Screening crystals of space group C2/m by bulk modulus

We search 10 crystals of space group C2/m for a bulk modulus of 123 GPa, within 9 GPa. Each candidate is calculated in turn with PET-OMAD-S in UPET.

The volume per atom of each candidate is known from earlier calculations:

```
candidate   volume per atom (Å³)
SiGe4SnN8                 10.196
NbW2Mo                    15.994
TlBiTeSe                  30.923
Hf3CN2                    11.659
GeSn2Te4                  29.744
InPt4Sb                   19.098
Pb2SeS                    27.049
Ge3SnSe4                  22.633
TiSn3Se4S4                23.682
Cd2Pb3Te5                 30.628
```

Earlier results for crystals of space group C2/m show that those with a larger volume per atom mostly have a lower bulk modulus. This guides the choice. The search begins with Hf3CN2. The calculated bulk modulus is 252 GPa. The result exceeds the target. We move to Ge3SnSe4, with a larger volume per atom of 22.633 Å³, and get 53 GPa. A straight line through the last two results puts the target at a volume per atom of about 18.773 Å³. Of those left, InPt4Sb is nearest, with 19.098 Å³. It gives 155 GPa. The search stopped after three runs. According to the results and the search rule, the wanted volume per atom lies between 19.098 Å³ and 22.633 Å³. No untried candidate has a volume per atom in this range. The closest result was 155 GPa, for InPt4Sb.